### Finding the pressure that gives HfTiO4 (I-4m2) a chosen lattice parameter c

The task is to find the pressure that brings the lattice parameter c of HfTiO4 (I-4m2) to 10.167 Å, within 0.020 Å. Each run is a PBE calculation in Quantum ESPRESSO 7.5. Only the settings 0, 5, 10 and 15 GPa are open to us.

The search starts at 5 GPa, which gives 10.008 Å. So far the value is too low. We know that pressure usually shortens the lattice parameters. The search therefore moves to 0 GPa. The result is 10.162 Å. This meets the target within the tolerance. The search took two runs.